I want the thickness of a film with (110) faces at which the band gap of InAgSe2 (I-42d) reaches 1.064 eV, within 0.040 eV. I calculate it with PBEsol in GPAW. The available settings are 4.3, 6.4, 8.6 and 10.7 Å, and nothing in between.

Starting point 6.4 Å. Result: 1.233 eV. Above the target. To find the direction, I add a run at 8.6 Å. It gives 1.065 eV. That is within the tolerance, so I stop here.